**Adjusting the pressure to set the minimum direct gap of AlGaIn2S6 (P-6m2)**

To determine at which pressure the minimum direct gap of AlGaIn2S6 (P-6m2) comes to 0.36 eV (within 0.01 eV), we performed a series of rVV10 calculations with Quantum ESPRESSO 7.5. Prior to these calculations, all structures were relaxed with PBEsol. Runs can be carried out only at 0, 0.5, 1 and 2 GPa, with no intermediate settings.

At 0.5 GPa, the initial run returns 0.40 eV. Being too high, this value called for a second run to establish the direction, and at 1 GPa we find 0.43 eV.

The linear estimate based on the last two runs is about -0.17 GPa, and the closest setting that can be used, 0 GPa, gives 0.36 eV. Since this is within the tolerance, the search is complete after three runs.